To establish the pressure that gives SrLi2SnS4 (I-42m) a birefringence of -0.035, within 0.001, a series of r2SCAN calculations is run in the unnamed code. Calculations are available only at 0, 1, 2 and 3 GPa.

Initially, a run is made at 0 GPa. It returns -0.027. A value that is too high at the very edge of the range leaves only one direction open. Accordingly, 2 GPa is tried next, with a result of -0.035. This satisfies the tolerance. The search therefore ends, having required two runs in total.